A crystal with a chosen volume per atom among crystals that contain cobalt

Which of 12 crystals that contain cobalt has a volume per atom of 12.3 Å³, within 0.3 Å³? We calculate the volume per atom for one candidate at a time, using PBE in VASP 6.6.1.

Below is the known mean atomic mass for each candidate.

| candidate | structure | mean atomic mass (u) |
|---|---|---|
| YGa6Co6 | Immm | 66.2 |
| Sm2Co2Ru15 | R-3m | 101.8 |
| Ho3Co8Sn4 | P6_3mc | 96.1 |
| Tb5AlCo2 | I4/mcm | 117.4 |
| CoMo | R-3m | 77.4 |
| Mn3Co20P6 | Fm-3m | 52.7 |
| YCoSi | Pnma | 58.6 |
| Hf2CoP | P2_1/m | 111.7 |
| Hf18Co5SiSn3 | Pm | 144.1 |
| Tm2VCo5B2 | P4/mbm | 70.5 |
| Co6As3P | Cmc2_1 | 60.9 |
| VCo4Ge2 | P4_2/mnm | 61.7 |

Among crystals that contain cobalt, a higher mean atomic mass mostly goes with a larger volume per atom. This is known from earlier results. It guided my choice.

We start with CoMo. The result is 13.3 Å³.

That value is too high. We move to a lower mean atomic mass and take Tm2VCo5B2, whose mean atomic mass is 70.5 u. The result is 12.0 Å³.

This is within the tolerance of the target. So this is the crystal we were looking for.